Our question: at what thickness of a film with (0001) faces does the density of states near the Fermi level of Co (hcp) reach 0.951 states/eV per atom, within 0.004 states/eV per atom? We answer it with LDA calculations in SIESTA 5.4.2. All structures had already been relaxed with PBE. The calculations here used those structures. The answer must come from the settings we can actually run. Those are 6, 10.1, 14.1 and 18.1 Å, and only those.

We begin with a run at 6 Å. It returns 1.276 states/eV per atom. The first run sat at the edge of the available settings. Its result was too high, so every remaining candidate lies on one side. We try 10.1 Å and get 1.026 states/eV per atom. The last step went the right way, but not far enough. So we go further, to 14.1 Å. It gives 0.949 states/eV per atom. That meets the tolerance. No further runs are needed.